Calculations with PET-MAD-S 1.6 in UPET 0.3.1 were used to find at which share of Si replaced by C the lattice parameter a of Si (P4_32_12) came to 5.194 Å, within 0.090 Å. The runs were restricted to the following settings: 0, 33.3, 58.3, 75 and 100 %.

A first calculation at 58.3 % yielded 4.668 Å.

With the result too low and no direction yet known, the next run was placed at 33.3 %. It gave 5.135 Å. This was within the tolerance, and the search ended.